Selecting from crystals of space group P4/mmm by mean nearest-neighbour distance

Among 16 crystals of space group P4/mmm, we look for a mean nearest-neighbour distance of 2.9297 Å within 0.0300 Å, computing each candidate with PET-OMat-S in UPET 0.3.1. For each candidate we already know the mean atomic mass, given below:

| candidate | mean atomic mass (u) |
|---|---|
| Al3Ni2Ag | 51.03 |
| La3ScAl2O9 | 43.98 |
| ScAl2InN4 | 33.72 |
| La2AlFeO6 | 45.66 |
| CoMoSi2 | 52.76 |
| Nb4Co4NiRu | 76.71 |
| NiRu7 | 95.77 |
| IrWO6 | 59.01 |
| Sc5NiAg4 | 71.50 |
| TiAlRh2 | 70.17 |
| MnFe5Co2Pt2 | 84.22 |
| AuSn | 157.84 |
| Sr2TaBiO6 | 66.12 |
| Co2NiSi3 | 43.47 |
| ZnPd | 85.90 |
| CdPbTeS | 119.82 |

The choice follows a trend seen in earlier results for crystals of space group P4/mmm. Those with a higher mean atomic mass mostly also have a larger mean nearest-neighbour distance.

The search opens with ScAl2InN4. Its mean nearest-neighbour distance is 2.1568 Å. Too low. Next comes NiRu7, with a higher mean atomic mass of 95.77 u. We obtain 2.6039 Å. This is too low, so we take a crystal with a higher mean atomic mass next: CdPbTeS, whose mean atomic mass is 119.82 u. It gives 2.9247 Å. This crystal matches the target of 2.9297 Å, and the search stops after three runs.